At which biaxial strain in its plane does the electron affinity of PtSe2 (single layer) come to 4.36 eV, within 0.01 eV? Calculations with PBE, run in VASP, are used to answer this. Runs are restricted to the settings -2, -1, 0, +1 and +2 %.

First, -2 % is tried, giving 4.27 eV. An extreme setting was used first and produced a result below the target. Only one side of the range is left to search. 0 % gave 4.36 eV. With this, the target of 4.36 eV is matched within the tolerance. The search ends here.